Which biaxial strain in the (0001) plane gives Al3SbAs2 (P3m1) a minimum direct gap of 0.43 eV, within 0.01 eV? Runs with PBEsol in VASP 6.6.1 are used to find it. Runs are available only at -1, -0.5, 0, +0.5 and +1 %.

At 0 %, the first run gives 0.36 eV.
This is below the target. A second run at −0.5 % is needed to see the trend. It gives 0.40 eV.
A straight line through the last two runs reaches the target at about −0.87 %. The nearest available setting is −1 %. It gives 0.43 eV.
The target of 0.43 eV is reached within the tolerance. The search ends here after three runs.